Target: mean nearest-neighbour distance of In2AsP (P3m1) equal to 2.546 Å, tolerance 0.001 Å. Variable: strain along [0001] under uniaxial stress. Method: LDA. Program: CP2K. Runs are available only at the following settings: -1.5, -1, -0.5 and 0 %.

The initial calculation at 0 % yields 2.555 Å.

As stretching a crystal usually moves its atoms apart, a value that is too high indicates on which side to continue. The next run uses −1 % and yields 2.549 Å.

A straight line through the two most recent results crosses the target at approximately −1.50 %. Calculated at −1.5 %: 2.546 Å.

The tolerance is met. No further runs are made.